Screening selenium vacancies for a target defect formation energy

One candidate at a time, the defect formation energy of 12 selenium vacancies is calculated with r2SCAN+D3(BJ) in the unnamed plane-wave code until one lies within 0.100 eV of 1.672 eV. Listed below is the maximum shift of a host atom of every candidate, as obtained in earlier calculations.

```
candidate,crystal structure,defect,max. shift of a host atom (Å)
TaSn2Se4S2,P3m1,"Se vacancy (site 2 of 4), cell of 35 atoms",0.7
Hf5Se9S,P3m1,"Se vacancy (site 3 of 9), cell of 44 atoms",0.3
Nb2SeS3,P3m1,"Se vacancy (site 2 of 2), cell of 35 atoms",0.6
WMoSe2S2,P3m1,"Se vacancy (site 1 of 4), cell of 35 atoms",0.1
Ti2SeS3,P3m1,"Se vacancy, cell of 23 atoms",0.1
HfTaTeSe3,Pm,"Se vacancy (site 5 of 6), cell of 23 atoms",0.5
WSeS,Pm,"Se vacancy (site 3 of 4), cell of 23 atoms",0.1
Hf2TeSe2S,Pm,"Se vacancy (site 1 of 2), cell of 23 atoms",0.4
TaNb3Se8,P2/m,"Se vacancy (site 4 of 4), cell of 23 atoms",0.4
Cu2TeSe,Pmm2,"Se vacancy, cell of 31 atoms",0.7
Bi4Te3Se3,R3m,"Se vacancy (site 1 of 3), cell of 29 atoms",0.3
TaSe2,P6_3/mmc,"Se vacancy, cell of 23 atoms",0.5
```

The choice draws on earlier results for selenium vacancies: those with a larger maximum shift of a host atom mostly show a lower defect formation energy. Starting with the Se vacancy in HfTaTeSe3, the calculation gives 3.147 eV. Since the result is above the target, the next candidate has a larger maximum shift of a host atom. The choice is the Se vacancy in TaSn2Se4S2 (0.7 Å), which gives 1.700 eV. This crystal is the one the search was looking for, found after two runs.